## Setting the share of Be replaced by Cu to hit a target mean nearest-neighbour distance for BeS (zinc blende)

I looked for the share of Be replaced by Cu at which BeS (zinc blende) has a mean nearest-neighbour distance of 2.2711 Å, within 0.0080 Å. The runs used MACE-MPA-0 in MACE 0.3.16. We can only run it at 0, 25, 50, 75 and 100 %.

I started at 0 %. That gave 2.1045 Å. The value from the first run was too low, and that run already used an extreme setting. So the search can only go one way. 50 % comes next and gives 2.1562 Å. Still short of the target, though the direction was right. I tried 100 % next. The result was 2.2699 Å. This lies within the tolerance of the target. The search took three runs.